For Cd4SiSnO8 (P2/m), we look for the pressure that brings the effective hole mass to 5.748 mₑ, allowing a deviation of 0.006 mₑ, and we do so by running LAK calculations in VASP. We should keep in mind that runs are possible only at 0, 1.5, 3, 4.5 and 6 GPa.

Our first run is made at 0 GPa and returns 5.875 mₑ.

The first run was made at one end of the range of settings, and its value came out too high. Only settings on one side of it are left to try, so we turn next to 3 GPa, which gives 5.764 mₑ.

That step moved the right way yet fell short, so the next run is at 4.5 GPa, further along, and it yields 5.735 mₑ.

The target of 5.748 mₑ falls between the results for 3 GPa and 4.5 GPa, two adjacent settings, and neither is close enough to count. We therefore report the closer one, 4.5 GPa, with 5.735 mₑ, and note that a linear estimate puts the target at about 3.8 GPa.